We look for the strain along [010] under uniaxial stress that brings the density of ZrTi2Pb3O9 (Cmm2) to 7.445 g/cm³. A deviation of 0.006 g/cm³ is allowed. The method is PBE, in Quantum ESPRESSO. The choice of setting is limited to 0, +1.2, +2.4 and +3.6 %.

At +3.6 %, the first run gives 7.498 g/cm³.

Run one used an end setting and came out too high. That leaves settings on one side only. Next is +1.2 %, which gives 7.446 g/cm³.

The result is close enough to 7.445 g/cm³. The search ends after two runs.